# The mean nearest-neighbour distance of crystals of space group Ama2 and the search for a wanted value

This section searches 12 crystals of space group Ama2 for one with a mean nearest-neighbour distance of 2.45 Å, to within 0.04 Å. Candidates are calculated one at a time with PBEsol in VASP 6.6.1. For all candidates the mean atomic mass is available in advance, as shown below.

| candidate | mean atomic mass (u) |
|---|---|
| Ag2AuSn | 133 |
| Cu2HgSnTe4 | 120 |
| MgGeSbAs | 73 |
| Mg2AlAgS4 | 39 |
| La2YNbO7 | 52 |
| CaCO3 | 20 |
| Ga2HgS4 | 67 |
| Cd2SiSnAs4 | 84 |
| ZnCu2GeS4 | 49 |
| NbVN2 | 43 |
| SiC | 20 |
| LiTaAlP3 | 51 |

Earlier results suggest a useful rule for crystals of space group Ama2: where the mean atomic mass is higher, the mean nearest-neighbour distance is mostly larger as well. The search followed this rule in choosing candidates.

The first candidate is SiC, and its mean nearest-neighbour distance comes out as 1.71 Å.

Since the result lies below the target, the next candidate should have a higher mean atomic mass. This is Cd2SiSnAs4, with 84 u, and its calculation gives 2.45 Å.

This value meets the target within the tolerance, so this crystal is the one being looked for.